To find the share of Cd replaced by Hg that gives CdS (wurtzite) a volume per atom of 26.88 Å³ (within 0.04 Å³), I ran a series of PET-OMat-S calculations in UPET. Runs can be set up at 0, 33.3, 50, 83.3 and 100 %, but not at any setting other than these.

Starting at 33.3 %, the calculation gives 26.45 Å³.

The result falls short of the target, but one point gives no direction. A run at 50 % gives 26.59 Å³.

Drawing a straight line through the last two points puts the target near 85 %. I used 83.3 %, the closest available setting, and got 26.87 Å³.

This result is close enough to 26.88 Å³, and the search ends after three runs.

Here are all the runs described above, in the order they were made:

| share replaced (%) | volume per atom (Å³) |
|---|---|
| 33.3 | 26.45 |
| 50 | 26.59 |
| 83.3 | 26.87 |